Which biaxial strain in the (100) plane puts the mean nearest-neighbour distance of Ag5PdSn2 (Pmm2) at 2.904 Å, within 0.001 Å? Calculations with PBE in VASP 6.6.1 settle it. Runs are only available at 0, +1, +2 and +3 %.

First run at +2 %, result 2.892 Å. That falls short, and the direction isn't clear from one run. At 0 % I get 2.904 Å. That is within the tolerance, so the search stops here.